### Screening crystals that contain lithium by volume per atom

Calculations with r2SCAN in VASP, made for one candidate at a time, are to find which of 13 crystals that contain lithium has a volume per atom of 11.865 Å³, within 0.500 Å³. For all candidates, the mean atomic mass is known beforehand. It is listed below.

```
candidate    structure  mean atomic mass (u)
Li2BiSbS4       P4/mmm                 59.11
Li2MnSnS4           Pc                 39.47
LiAu3       Cu3Au type                149.46
Li2CO3        P6_3/mmc                 12.31
Li2BiSbS4         Pmma                 59.11
LiMnO2            Pmmn                 23.47
Cs2LiLuCl6       Fm-3m                 66.04
LiScO2            Pnma                 20.97
Li6VCl8          Fm-3m                 25.08
LiGa2Cd           P2/m                 64.70
Li2Ta2CdO7      I4/mmm                 50.02
LiZnSb          P6_3mc                 64.69
LiAl3         P6_3/mmc                 21.97
```

The choice of candidates rests on earlier results for crystals that contain lithium: in these, a higher mean atomic mass usually comes with a larger volume per atom.

The first candidate is LiGa2Cd, whose volume per atom comes out as 17.730 Å³. This is too high, so a crystal with a lower mean atomic mass comes next: Li6VCl8, with a mean atomic mass of 25.08 u. It gives 17.743 Å³. The result for Li6VCl8 moved away from the target, against the rule of thumb, so the mean atomic mass is not all that counts. The search goes on. To bring the value down, a crystal with a lower mean atomic mass is needed. Li2CO3, with 12.31 u, gives 9.374 Å³. A linear estimate from the last two results places the target near a mean atomic mass of 16.11 u. The closest remaining candidate is LiScO2, at 20.97 u, which yields 11.665 Å³. This crystal is therefore the one sought, and the search ends.